# A search among crystals of space group I4/mmm for a target maximum zone-centre phonon frequency without LO shift

The aim is to identify which of 12 crystals of space group I4/mmm has a maximum zone-centre phonon frequency without LO shift of 191 cm⁻¹, to within 20 cm⁻¹. The maximum zone-centre phonon frequency without LO shift is calculated with CHGNet 0.3.0 in the chgnet package, one candidate at a time.

Previous calculations have established the mean nearest-neighbour distance of each candidate. The table below presents these values.

\begin{tabular}{lr}
\hline
candidate & mean nearest-neighbour distance (Å) \\
\hline
La2CoO4 & 2.232 \\
SrC2 & 1.775 \\
In2CdF4 & 2.237 \\
MnAu2 & 2.807 \\
K2La2Zr3O10 & 2.187 \\
Ba2Fe2Se2Cl2O & 2.720 \\
Sr2SnO4 & 2.165 \\
K2La2Hf3O10 & 2.168 \\
WGe2 & 2.664 \\
Sr2TiO4 & 2.130 \\
Nd2FeO4 & 2.115 \\
Sc4AlN5 & 2.125 \\
\hline
\end{tabular}

For crystals of space group I4/mmm, previous results suggest that the mean nearest-neighbour distance and the maximum zone-centre phonon frequency without LO shift tend to move in opposite directions: those with a larger mean nearest-neighbour distance mostly have a lower maximum zone-centre phonon frequency without LO shift. This serves as a guide in the present search. The first candidate is La2CoO4, with a maximum zone-centre phonon frequency without LO shift of 408 cm⁻¹. The result is above the target, which points to a crystal with a larger mean nearest-neighbour distance. For In2CdF4, with a mean nearest-neighbour distance of 2.237 Å, the value obtained is 270 cm⁻¹. This value is too high, so a crystal with a larger mean nearest-neighbour distance is considered next: WGe2, whose mean nearest-neighbour distance is 2.664 Å. It gives 200 cm⁻¹. The result matches the target of 191 cm⁻¹ within the tolerance, so this crystal is identified as the one sought.